The task is to find, among 16 crystals of three elements, a crystal with a band gap of 1.61 eV, within 0.10 eV. Candidates are calculated one at a time with PW91 in Quantum ESPRESSO 7.5. The geometries used here had been relaxed with PBEsol.

The mean atomic mass of each candidate is already known and is listed below.

| candidate | structure | mean atomic mass (u) |
|---|---|---|
| HfTiSi2 | P2_1/m | 70.6 |
| Y2CuO4 | I4/mmm | 43.6 |
| Ti3SiC2 | P6_3/mmc | 32.6 |
| MgGeO3 | R32 | 29.0 |
| Si2GeSn | P31m | 61.9 |
| TiGeO4 | Cmmm | 30.7 |
| Al5InN6 | C2/m | 27.8 |
| InTlSe2 | I4/mcm | 119.3 |
| Ge2SnPb | R3m | 117.8 |
| RuMo3Si8 | Cmmm | 51.1 |
| YTaMo4 | F-43m | 108.9 |
| Al2GaP3 | Imm2 | 36.1 |
| GaAlP2 | Pmc2_1 | 39.7 |
| ScGaN2 | P3m1 | 35.7 |
| MgTa2O6 | P4_2/mnm | 53.6 |
| YZnSi | P-62m | 60.8 |

As a guide, earlier data on crystals of three elements show that the band gap is mostly smaller for those whose mean atomic mass is higher.

1. Candidate 1 is Ge2SnPb, and the result is 0.00 eV.
2. Too low. Moving to a lower mean atomic mass, the next candidate is HfTiSi2 (70.6 u), with a result of 0.00 eV.
3. With the result too low, the search turns to a lower mean atomic mass. MgGeO3, with 29.0 u, gives 3.07 eV.
4. A straight line through the last two results puts the target at a mean atomic mass of about 48.8 u. Of the remaining candidates, RuMo3Si8 comes nearest (51.1 u) and gives 0.00 eV.
5. Linear estimation from the last two results places the target near a mean atomic mass of 39.5 u. The closest remaining candidate is GaAlP2, at 39.7 u, which gives 1.43 eV.
6. Drawing a straight line through the two latest results gives a mean atomic mass of roughly 38.3 u. Among the candidates left, Al2GaP3 (36.1 u) is closest and gives 1.61 eV.

The search ends here, since this crystal meets the target within the tolerance.